## Finding the pressure that gives Na6CdSn2 (C2/m) a target density

The density of Na6CdSn2 (C2/m) should come to 3.719 g/cm³, within 0.040 g/cm³. I search over the pressure, with PBEsol in GPAW 26.7.0. Only 0, 2, 4 and 6 GPa can be computed, so I stay with those.

The first run, at 0 GPa, gives 3.164 g/cm³.

Current result: too low. Because pressure raises the density, the next setting is 4 GPa. It gives 3.738 g/cm³.

This is close enough to 3.719 g/cm³. The search ends after two runs.